Which of 9 crystals of the Cu3Au type that contain platinum has a linear thermal expansion coefficient at 300 K of 10.5 ×10⁻⁶/K, within 0.2 ×10⁻⁶/K? Calculations with PET-OMAD-S in UPET are run for one candidate at a time.

Previous calculations have determined the bulk modulus of all candidates. The table gives these results.

```
candidate,bulk modulus (GPa)
ZnPt3,213.74
Ag3Pt,144.56
LuPt3,190.45
AuPt3,238.56
Pt3Pb,185.93
InPt3,202.88
Pt3Sn,205.25
AgPt3,219.22
Cu3Pt,184.62
```

Earlier results for crystals of the Cu3Au type that contain platinum show that the bulk modulus and the linear thermal expansion coefficient at 300 K mostly move in opposite directions. This trend guides the choice of candidates.

The search starts with Pt3Pb, which gives 14.2 ×10⁻⁶/K. The target lies below this value. The next crystal should have a higher bulk modulus, and AgPt3, at 219.22 GPa, is chosen. Its result is 9.2 ×10⁻⁶/K. The last two results define a straight line that meets the target at a bulk modulus near 210.56 GPa. The candidate ZnPt3, with 213.74 GPa, comes closest. The calculation gives 9.9 ×10⁻⁶/K. The target lies above this value. The next crystal should have a lower bulk modulus, and Pt3Sn, at 205.25 GPa, is chosen. Its result is 11.0 ×10⁻⁶/K. The search ends without a match. The results so far and the rule that guided the search put the bulk modulus of the wanted crystal between 205.25 GPa and 213.74 GPa. None of the untried candidates falls in that range. The closest result was that of Pt3Sn, at 11.0 ×10⁻⁶/K.